Among 14 films that contain gallium, a crystal is sought whose ionisation energy equals 5.90 eV to within 0.03 eV. Candidates are calculated one after the other with SCAN in GPAW. Prior to these calculations, all structures were relaxed with PBEsol. Earlier calculations provide the band gap for each candidate, as given in the following table.

| candidate | crystal structure | film | band gap (eV) |
|---|---|---|---|
| Al2GaAs3(11-20) | P3m1 | 8.0 Å | 1.32 |
| AlGaInAs3(100) | Imm2 | 8.2 Å | 1.19 |
| Ga2InN3(110) | Cmc2_1 | 9.9 Å | 1.39 |
| GaCuSe2(110) | I-42d | 11.9 Å | 1.17 |
| GaP(110) | zinc blende | 9.6 Å | 1.20 |
| GaIn2P3(100) | I-4m2 | 10.1 Å | 1.18 |
| Al2GaAsP2(11-20) | P3m1 | 5.9 Å | 0.57 |
| AlGaB2N4(010) | Cm | 7.1 Å | 2.43 |
| Ga2AsP(11-20) | R3m | 3.9 Å | 1.93 |
| GaAs(110) | zinc blende | 4.0 Å | 1.76 |
| Al2GaAs2P(11-20) | P3m1 | 5.9 Å | 0.52 |
| GaBAs2(11-20) | R3m | 7.4 Å | 0.84 |
| GaAlN2(11-20) | P3m1 | 9.4 Å | 2.82 |
| GaSb(110) | zinc blende | 13.0 Å | 0.48 |

Within films that contain gallium, earlier results show a higher ionisation energy mostly accompanying a larger band gap, which guides the selection.

1. A first calculation for GaSb(110) yields 4.61 eV.
2. This is too low, so a crystal with a larger band gap is taken next: GaAlN2(11-20), whose band gap is 2.82 eV. It gives 6.10 eV.
3. A straight line through the last two results puts the target at a band gap of about 2.51 eV. Of those left, AlGaB2N4(010) comes nearest (2.43 eV), and it gives 5.49 eV.

After three runs, no crystal satisfying the criterion has been found. The results obtained and the rule that directed the search indicate a band gap in the range from 2.43 eV to 2.82 eV for the wanted crystal. No candidate that has not yet been tried lies in this range. The nearest value recorded is 6.10 eV, for GaAlN2(11-20).